Adjusting strain along [100] under uniaxial stress to reach a set mean nearest-neighbour distance for Ca2Li2SbAs (Pmm2)

PET-MAD-S 1.6 calculations in UPET are used to find at which strain along [100] under uniaxial stress the mean nearest-neighbour distance of Ca2Li2SbAs (Pmm2) equals 2.7247 Å, within 0.0008 Å. The accessible settings are limited to -2.4, -1.2, 0, +1.2 and +2.4 %, and no intermediate values can be run.

The search starts at 0 %, which gives 2.7337 Å. It is known that stretching a crystal usually moves its atoms apart. With the current value too high, the search moves to -2.4 %, and the run returns 2.7249 Å. This is within the tolerance of the target, and the search ends.